# Screening films that contain boron for a specified electron affinity

This section searches 12 films that contain boron for an electron affinity of 2.58 eV, with a tolerance of 0.08 eV. We compute the electron affinity of one candidate after another with r2SCAN in VASP.

The starting point is the mean nearest-neighbour distance of each candidate, which earlier calculations supply as follows.

| candidate | crystal structure | film | mean nearest-neighbour distance (Å) |
|---|---|---|---|
| B5Sb2AsP2(11-20) | R3m | 6.9 Å | 2.009 |
| InBP2(11-20) | P3m1 | 3.6 Å | 2.028 |
| AlBSb2(11-20) | R3m | 4.0 Å | 2.312 |
| AlInBSb3(010) | Cm | 6.2 Å | 2.443 |
| Al2InBP4(11-20) | P3m1 | 5.6 Å | 2.208 |
| B2PN(11-20) | R3m | 5.8 Å | 1.573 |
| AlB3P2N2(010) | Cm | 4.6 Å | 1.652 |
| B4PN3(010) | Cm | 6.8 Å | 1.574 |
| VGe2B(11-20) | P3m1 | 7.2 Å | 2.112 |
| ScBN2(001) | C2/m | 14.6 Å | 1.650 |
| BSbO4(100) | I-4 | 4.8 Å | 1.498 |
| NaBF4(100) | Cmcm | 3.4 Å | 1.545 |

Earlier results for films that contain boron show that those with a larger mean nearest-neighbour distance mostly have a larger electron affinity. This guides the choice of candidates.

1. We take VGe2B(11-20) first and obtain an electron affinity of 4.67 eV.
2. Since the result exceeds the target, the next candidate has a smaller mean nearest-neighbour distance. We take BSbO4(100) (1.498 Å) and find 2.63 eV.

The crystal therefore satisfies the condition, and the search stops here.